At which share of O replaced by Se does the density of GeO2 (P3_121) reach 4.63 g/cm³, within 0.03 g/cm³? We answer this with HSE06 calculations in the unnamed plane-wave code. You can only run the calculation at the following settings: 0, 66.7, 83.3 and 100 %.

The calculation at 83.3 % comes out at 4.51 g/cm³. Too low so far. Since one run says nothing about the direction, we add a run at 0 %. It gives 4.12 g/cm³. This step took us further from the target, so we go to the other side, to 100 %, and get 4.63 g/cm³. The result is within the tolerance, and the search is finished after three runs.